### Adjustment of the biaxial strain in the (010) plane to reach a chosen density for NiPdSi2 (Pmn2_1)

At what biaxial strain in the (010) plane does the density of NiPdSi2 (Pmn2_1) reach 7.12 g/cm³, to within 0.01 g/cm³? This is answered with a series of LDA calculations in VASP. Only the settings -1, 0, +1 and +2 % are available for runs in this workflow.

At 0 %, the initial run yields 7.05 g/cm³. Because stretching a crystal usually lowers its density and the current value is too low, the workflow selects -1 % as the next setting. It returns 7.12 g/cm³. The run at -1 % gives 7.12 g/cm³, which is close enough to 7.12 g/cm³. In total, two runs were needed.